Here we look for the pressure at which the volume per atom of Si3GeC4 (R3m) equals 9.99 Å³, within 0.05 Å³, based on PBEsol calculations in CP2K. Runs are available only at the following settings: 0, 5, 10, 15 and 20 GPa.

A first run at 15 GPa yields 10.20 Å³. Going to 20 GPa is the natural next step, because the value is too high and pressure lowers the volume per atom. The run at 20 GPa gives 9.98 Å³.

That falls within the tolerance, which completes the search in two runs. By interpolation between the runs, 9.99 Å³ exactly corresponds to about 19.77 GPa.